It is asked at which biaxial strain in the (11-20) plane the volume per atom of Al2Ga3InP3N3 (P31m) reaches 16.994 Å³, within 0.050 Å³. The question is answered by calculations with PBE in VASP. The settings open to calculation are restricted to -1.5, 0, +1.5 and +3 %.

The search is begun at 0 %, where 16.313 Å³ is obtained.

Because the current result is too low and stretching a crystal usually gives it more volume, the search proceeds to +3 %. The value found there is 16.967 Å³. The deviation from the target of 16.994 Å³ is within the tolerance, so the search stops here, after two runs in all.